## Finding the biaxial strain in the (111) plane that gives Ni3Ge (Cu3Au type) the density I want

To find the biaxial strain in the (111) plane at which Ni3Ge (Cu3Au type) has a density of 9.417 g/cm³ (within 0.030 g/cm³), I ran a series of HSE06 calculations with the unnamed code. Keep in mind that the available settings are limited to -4.5, -3, -1.5 and 0 %.

A first calculation at −3 % comes out at 9.752 g/cm³. The value so far is too high, and since stretching a crystal usually lowers its density, the next setting to try is −1.5 %, which gives 9.577 g/cm³. Following a linear estimate based on the last two runs, the target lies near −0.1 %. The nearest available choice, 0 %, gives 9.397 g/cm³. This is close enough to the target of 9.417 g/cm³, and the search ends after three runs.